Adjusting the strain along [001] under uniaxial stress to set the uniaxial stress of Zr2HfTiO8 (I-42m)

Calculations at the PET-OMat-S level in UPET 0.3.1 were used to locate the strain along [001] under uniaxial stress at which Zr2HfTiO8 (I-42m) attains a uniaxial stress of −4.2 GPa, to within 0.4 GPa. Runs can be carried out only at -1.5, -0.75, +0.75 and +1.5 %, with no intermediate settings.

Starting at −0.75 %, we obtain −1.9 GPa. So far the value is too high. It is known that more stretching needs more tensile stress, and the search therefore continues with −1.5 %, for which we obtain −4.0 GPa. The result lies close enough to −4.2 GPa to fall within the tolerance, and no further runs are needed.